Which of 14 crystals that contain selenium has an effective hole mass of 0.179 mₑ, within 0.030 mₑ? To find out, the effective hole mass was calculated for one candidate after another with PBE in VASP.

For each of the candidates, the minimum direct gap is known from previous calculations. These values are given below.

\begin{tabular}{lrr}
\hline
candidate & structure & minimum direct gap (eV) \\
\hline
Cd3Pb3Te4Se2 & P3m1 & 0.597 \\
ZnCd5Se5S & Cm & 0.590 \\
ZnSn3Te3Se & R3m & 0.660 \\
Zn4TeSe2S & Pm & 0.634 \\
Mg3Zn5Se7S & Pm & 1.599 \\
MgZn3Se4 & Cm & 1.389 \\
MgZnSe2 & Cmmm & 1.771 \\
BeCd3Se2S2 & P3m1 & 1.003 \\
LiPSe2 & Cc & 0.962 \\
K2ZnSiSe4 & I-4 & 2.199 \\
NaAuSe & Cmme & 2.135 \\
AlGaAg2Se4 & I-4 & 0.645 \\
Zn2Cd3SeS4 & R3m & 0.626 \\
MgH2SeO5 & C2/c & 3.418 \\
\hline
\end{tabular}

Among crystals that contain selenium, previous results show that the effective hole mass is mostly larger where the minimum direct gap is larger, so the choice was guided by the minimum direct gap.

First, Zn4TeSe2S was calculated, and the result is 0.244 mₑ. The value is above the target, so the next candidate has a smaller minimum direct gap. This is ZnCd5Se5S (0.590 eV), which gives 0.198 mₑ. This lies close enough to the target of 0.179 mₑ, so the search ended with this crystal after two runs.